**How the biaxial strain in the (0001) plane can be chosen to give Al5InSbN5 (P3m1) a set density**

For Al5InSbN5 (P3m1), we look for the biaxial strain in the (0001) plane that brings the density to 4.45 g/cm³, allowing a deviation of 0.02 g/cm³, and we do so by running r2SCAN calculations in the unnamed code. Here the choice is limited: a run can be performed at -2, -1, 0, +1 and +2 %, and at no other setting.

Starting at 0 %, we obtain 4.37 g/cm³. To correct a value that is too low, we use the fact that stretching a crystal usually lowers its density. It points to -2 % as the next setting, for which we find 4.53 g/cm³.

A linear estimate from the last two runs places the target near -1.0 %. The nearest setting we can use is -1 %, and there the calculation gives 4.45 g/cm³. The result therefore lies close enough to the target of 4.45 g/cm³, and we stop after three runs.